Question: at what strain along [1-100] under uniaxial stress does the volume per atom of NiCu (R-3m) reach 10.68 Å³, within 0.01 Å³? I answered this with PBEsol calculations in SIESTA. There are no runs outside -2.4, -1.6, -0.8 and 0 %, so intermediate settings cannot be checked.

A first run at −1.6 % yields 10.62 Å³.

The last value is too low, and stretching a crystal usually gives it more volume. The next setting is therefore 0 %, with a result of 10.68 Å³.

The target was 10.68 Å³, and this result is within the tolerance, which ends the search.